**Finding a crystal with a chosen work function among films that contain niobium**

The question is which of 14 films that contain niobium reaches a work function of 4.450 eV, to within 0.050 eV. Each candidate is calculated in turn using PBEsol in the unnamed plane-wave code.

Earlier calculations provide the mean nearest-neighbour distance of each candidate, as listed below.

| candidate | crystal structure | film | mean nearest-neighbour distance (Å) |
|---|---|---|---|
| Hf2Ti2NbN5(010) | Imm2 | 8.8 Å | 2.121 |
| Nb2AsP(010) | Imm2 | 5.1 Å | 2.497 |
| TaNb3N4(100) | Imm2 | 5.9 Å | 2.062 |
| TiTaNb2C4(110) | P4mm | 11.1 Å | 2.132 |
| Nb4CN2(100) | I-4m2 | 8.8 Å | 2.113 |
| NbW2CN2(100) | C2 | 9.1 Å | 2.105 |
| Ta6Nb(10-11) | R-3 | 8.2 Å | 2.708 |
| Ta2Nb2C3(11-20) | R3m | 4.7 Å | 2.068 |
| NbVSi4(0001) | – | 9 Å, V at the surface | 2.478 |
| TiNbSi4(110) | F222 | 6.2 Å | 2.439 |
| TaNb(010) | Cmmm | 13.9 Å | 2.782 |
| TaNb3V2C6(100) | C2/m | 4.6 Å | 2.079 |
| NbPt8(001) | I4/mmm | 7.8 Å | 2.685 |
| NbCd3(111) | Cu3Au type | 4.9 Å | 2.801 |

Earlier results for films that contain niobium show that those with a larger mean nearest-neighbour distance mostly have a larger work function. This was used to guide the choice of the next candidate. NbW2CN2(100) is calculated first, with a result of 3.675 eV. The result is below the target, so we choose a crystal with a larger mean nearest-neighbour distance, namely NbVSi4(0001) (2.478 Å). It gives 4.186 eV. A straight line through the last two results suggests a mean nearest-neighbour distance near 2.671 Å. Of those remaining, NbPt8(001) (2.685 Å) is closest, and it gives 5.354 eV. The last two results give a linear estimate of about 2.525 Å for the mean nearest-neighbour distance. Among the candidates left, Nb2AsP(010) is closest with 2.497 Å, and its result is 4.424 eV. This crystal is therefore the one the search was looking for.